## How to pick, from crystals that contain nickel, a crystal with a given density

In this example we have 13 crystals that contain nickel and want to find one whose density is 9.98 g/cm³, within 0.30 g/cm³. The density is calculated for one candidate at a time, using r2SCAN in the unnamed plane-wave code.

To guide the search, we use the mean atomic mass, which is already known for every candidate and is listed in the following table.

```
candidate           structure  mean atomic mass (u)
Co2NiPt5               I4/mmm                143.99
Co4NiSi10                R-3m                 38.35
Ni3PtSi4Ge4            I4/mmm                 64.50
GaNi5Hg4                 P4/m                116.55
Ni6Ir2Si3Ge                Pm                 74.46
CoNiSe2                  R-3m                 68.89
Fe4CoNi3                  R3m                 57.30
NbNiSi           half-Heusler                 59.89
Fe5Ni2Pd2Pt              P4mm                 80.45
TiAl3Ni2               P4/mmm                 41.03
Al10Ni3PtRh                Pm                 49.59
Ni2Pd3PtSi3              Amm2                 79.55
In4Ni5Cu2Ag2Pd3            Cm                 88.43
```

For crystals that contain nickel, earlier results suggest that a higher mean atomic mass usually goes together with a higher density. This gives us a useful hint about which candidate to try next.

We begin with NbNiSi, whose density comes out as 6.65 g/cm³. To bring the value up toward the target, we pick a crystal with a higher mean atomic mass, namely In4Ni5Cu2Ag2Pd3 with 88.43 u. It yields 10.07 g/cm³. That is close enough to 9.98 g/cm³, which makes this crystal the one we wanted. We needed two runs to find it.